The mean nearest-neighbour distance of CaF2 (fluorite) is to be brought to 2.4035 Å, within 0.0005 Å, by adjusting the strain along [001] under uniaxial stress. Each run is a PBE calculation in CP2K. The settings open to calculation are restricted to -1, -0.5, 0, +0.5 and +1 %.

The first calculation, at −0.5 %, yields 2.3989 Å. The search has so far produced a value that is too low. Because stretching a crystal usually moves its atoms apart, it proceeds to 0 %, where the result is 2.4012 Å.

From the last two runs, a linear estimate puts the target at about +0.50 %. At +0.5 %, the nearest setting to this, the result is 2.4036 Å. This falls within the tolerance of the target, so the search ends.